Tuning the lattice parameter a of TiSe5 (Cmcm) through the share of Se replaced by Te

This study searches for the share of Se replaced by Te that brings the lattice parameter a of TiSe5 (Cmcm) to 3.5679 Å, to within 0.0020 Å, using r2SCAN+D3(BJ) calculations in the unnamed plane-wave code. Runs can be performed at 0, 3.33, 5 and 10 %, and at no settings in between.

At 3.33 %, the first calculation gives a value of 3.5720 Å. This is too high, and a single run does not show which direction to go, so a second run is made at 10 %. It gives 3.5943 Å. The direction of the last step was wrong. Going to 0 %, on the other side, gives 3.5616 Å. Both neighbouring settings, 0 % and 3.33 %, miss the tolerance, although the target of 3.5679 Å lies between their results. The search therefore reports 3.33 % as the closest, with 3.5720 Å. Interpolating linearly between the two results gives an estimate of about 2.0 %.

The runs discussed above are summarized below, listed in the sequence in which they were made.

```
share replaced (%)	a (Å)
3.33	3.5720
10	3.5943
0	3.5616
```